The task here is to find the strain along [100] under uniaxial stress at which Ga3B3AsN5 (Cm) has a volume per atom of 11.69 Å³, allowing 0.01 Å³ either way. The calculations use PBE in CP2K. The settings at which I am able to carry out runs are 0, +0.8, +1.6 and +2.4 %.

My first run is at +2.4 %. The result is 11.72 Å³. My result is too high at this point. Since stretching a crystal usually gives it more volume, the next setting should be +0.8 %. It gives 11.66 Å³. If I draw a straight line through the last two results, it meets the target near +1.60 %. I run the closest available setting, +1.6 %, and obtain 11.69 Å³. With this I have reached 11.69 Å³ within the tolerance, after three runs in all.